Question: at which share of As replaced by P does the lattice parameter c of Al3Ga2InAs6 (Cm) reach 10.4546 Å, within 0.0200 Å? We answer this with PBEsol calculations in VASP. Runs can be done at 0, 33.3, 50, 75 and 100 % and nowhere else. Any answer has to come from one of these settings.

The search begins at 100 %, with a result of 10.3450 Å. The opening run used one end of the settings. Its value is below what we want. Only the settings on one side can help now. With 50 %, the result is 10.5406 Å. Drawing a straight line through the last two results gives about 72 %. The next run is at 75 %, the nearest option. The result is 10.4469 Å. The result falls within the tolerance. The search is done, with three runs in total.